For MgZn2TeSe2 (Cmc2_1), the lattice parameter a should come to 4.4569 Å, within 0.0100 Å. Calculations with MACE-MPA-0 in MACE 0.3.16 determine the share of Zn replaced by Cd needed. Calculations are available only at the following settings: 0, 25, 50, 75 and 100 %.

A first calculation at 25 % yields 4.2727 Å. The value is below the target, but the direction is not yet known, so we try 0 %. This gives 4.2370 Å.

The result moved the wrong way, so the next run is at 50 %, on the other side. It yields 4.3544 Å. The last two runs, joined by a straight line, point to about 94 %. The run at 100 %, the nearest setting, gives 4.4589 Å. Here the result meets the tolerance, and the search ends.

Each run mentioned so far appears in the table below, listed in the order of calculation.

```
share replaced (%)   a (Å)
25                  4.2727
0                   4.2370
50                  4.3544
100                 4.4589
```